Calculations with PBE in CP2K are used to find the pressure at which the lattice parameter c of TaSbO5 (I4mm) comes to 8.5486 Å, to within 0.0400 Å. Calculations are available only at 0, 3, 6 and 12 GPa.

Starting at 3 GPa, the calculation gives 9.1259 Å. The value obtained so far is too high. Since pressure usually shortens the lattice parameters, the next setting is 12 GPa, which gives 8.5363 Å.

With this result inside the tolerance, the search is complete after two runs. By interpolation between the runs, the exact target of 8.5486 Å would correspond to about 11.81 GPa.